## Search for the pressure at which FeAs2 (Pnnm) reaches a set lattice parameter a

Using UPET with PET-OMAD-S, I determine at which pressure the lattice parameter a of FeAs2 (Pnnm) is 5.17 Å, to within 0.01 Å. I can run the calculations only at the following settings: 0, 5, 10 and 20 GPa.

I start at 0 GPa. The result is 5.25 Å. The last run left the value too high. Given that pressure usually shortens the lattice parameters, the next setting should be 5 GPa. With it I get 5.21 Å. A straight line through the last two runs reaches the target at about 10.0 GPa. The nearest available setting is 10 GPa, which gives 5.17 Å. With this the target is met, and I close the search after three runs.